**The strain normal to the plane of In3Cu5O4 (C2) as a function of biaxial strain in the (001) plane**

This brief looks for the biaxial strain in the (001) plane at which In3Cu5O4 (C2) has a strain normal to the plane of 1.9 %, to within 0.3 %. The calculations use PBEsol and are run with VASP. For reference, the available settings are -2, -1, +1 and +2 %, and no others.

Starting at +1 %, the calculation gives -1.7 %.

The current value is too low. From physics, a crystal that is stretched in a plane usually gets thinner across it, so the search steps to -2 %. This gives 3.2 %.

A linear estimate from the last two runs puts the target near -1.2 %. The closest setting that can be used is -1 %, and it gives 1.7 %.

This lies within the tolerance, so the search ends after three runs.